The band gap we want: a search through crystals of space group P3_221

Which of 10 crystals of space group P3_221 has a band gap of 3.6 eV, to within 0.1 eV? I answer it with HSE06 in VASP, one candidate after another. For the structures, I rely on relaxations done with r2SCAN before the present calculations. I start from the known mean atomic mass of the candidates, listed here.

<table>
<tr><th>candidate</th><th>mean atomic mass (u)</th></tr>
<tr><td>SiSe2</td><td>62.01</td></tr>
<tr><td>HgTe</td><td>164.09</td></tr>
<tr><td>SiS2</td><td>30.74</td></tr>
<tr><td>TiO2</td><td>26.62</td></tr>
<tr><td>HgS</td><td>116.33</td></tr>
<tr><td>SiO2</td><td>20.03</td></tr>
<tr><td>SnO2</td><td>50.24</td></tr>
<tr><td>HgSe</td><td>139.78</td></tr>
<tr><td>Se</td><td>78.97</td></tr>
<tr><td>S</td><td>32.06</td></tr>
</table>

For crystals of space group P3_221, earlier results show the band gap mostly falling as the mean atomic mass rises. I use this to pick the next candidate.

The first candidate is HgSe, with a band gap of 1.7 eV.

Too low, so I move to a lower mean atomic mass. Se has 78.97 u and comes out at 1.8 eV.

The result falls short, so a crystal with a lower mean atomic mass comes next. For S (32.06 u) I get 3.3 eV.

A linear estimate places the target at a mean atomic mass near 22.68 u. Among the remaining crystals, SiO2 with 20.03 u is closest. It gives 7.8 eV.

A straight line through the last two results puts the target at a mean atomic mass of about 31.26 u. Of the crystals left, SiS2 comes nearest (30.74 u), and it gives 3.6 eV.

This meets the target 3.6 eV within the tolerance, and the search ends with this crystal.